The question is at which pressure the minimum direct gap of SrTiO3 (cubic perovskite) equals 2.271 eV, to within 0.005 eV. It is answered by PBE calculations carried out in VASP 6.6.1. Runs are available only at the following settings: 0, 4, 8, 12 and 16 GPa.

Run 1, at 0 GPa: 2.175 eV.

The first run used a setting at one end of the available range and gave a value below the target. Only settings on one side remain. The next run uses 4 GPa and gives 2.205 eV.

A straight line through the last two runs reaches the target at about 12.8 GPa. The nearest available setting is 12 GPa, which gives 2.252 eV.

A straight line through the two most recent results crosses the target at approximately 15.2 GPa. Calculated at 16 GPa: 2.270 eV.

At 16 GPa, with 2.270 eV, the condition is fulfilled, and the search ends after four runs.